The question here is at which share of Sb replaced by As the lattice parameter c of AlSb (wurtzite) comes to 6.7619 Å, to within 0.0300 Å. Calculations with PBEsol in VASP 6.6.1 are used to find it. Keep in mind that runs are possible at 0, 16.7, 66.7, 83.3 and 100 % and at no other settings.

A first run at 83.3 % gives a value of 6.6807 Å. Since the result is too low and one run does not show which way to move, a second run follows at 100 %. It yields 6.5871 Å. A straight line through the last two runs reaches the target at about 69 %. The nearest setting available is 66.7 %, which gives 6.7706 Å. Since this falls within the tolerance, the search ends after three runs.